Goal: find the pressure at which CoNiRuSi6 (P3m1) has a density of 5.46 g/cm³, give or take 0.01 g/cm³. Method: PBEsol in the unnamed plane-wave code. Calculations were possible at 0, 1.5, 3 and 4.5 GPa, and at no other settings.

The first calculation, at 0 GPa, gives 5.34 g/cm³.

The value so far is too low. Since pressure raises the density, the next run goes to 1.5 GPa, which gives 5.38 g/cm³.

The last two runs, joined by a straight line, hit the target at roughly 4.5 GPa. 4.5 GPa is the nearest setting I can use, and it gives 5.47 g/cm³.

Close enough to the target of 5.46 g/cm³. Done after three runs.